## The shear modulus of crystals that contain indium and the selection of a candidate

This section seeks, among 12 crystals that contain indium, one whose shear modulus is 94 GPa within 4 GPa. Each candidate is calculated in turn with PBE in Quantum ESPRESSO. Listed in the following table is the formation energy of each candidate, as obtained in earlier calculations.

| candidate | structure | formation energy (eV/atom) |
|---|---|---|
| GaIn2P3 | Cmc2_1 | -0.29 |
| InPd | CsCl type | -0.49 |
| Sc4InN5 | I4/m | -1.46 |
| GaIn2As3 | P3m1 | -0.25 |
| GaIn2Sb3 | P3m1 | -0.12 |
| ScInN2 | R3m | -0.76 |
| Sc2GaInO6 | P-3m1 | -2.46 |
| GaIn2P3 | P3m1 | -0.27 |
| YScInN3 | P3m1 | -1.08 |
| InBi | zinc blende | 0.01 |
| YIn2N3 | P-3m1 | -0.37 |
| ScInN2 | P4/mmm | -0.74 |

For crystals that contain indium, earlier results indicate that a higher formation energy usually comes with a lower shear modulus. The search uses this as a guide. The first candidate is Sc4InN5, with a shear modulus of 130 GPa. Next comes ScInN2 (R3m), chosen for its higher formation energy of -0.76 eV/atom because the last result was too high, and it yields 47 GPa. According to a linear estimate from the last two results, the target lies at a formation energy of about -1.16 eV/atom. Among those left, YScInN3 is nearest (-1.08 eV/atom) and gives 95 GPa. Here the tolerance is met, and this crystal is the one that was looked for.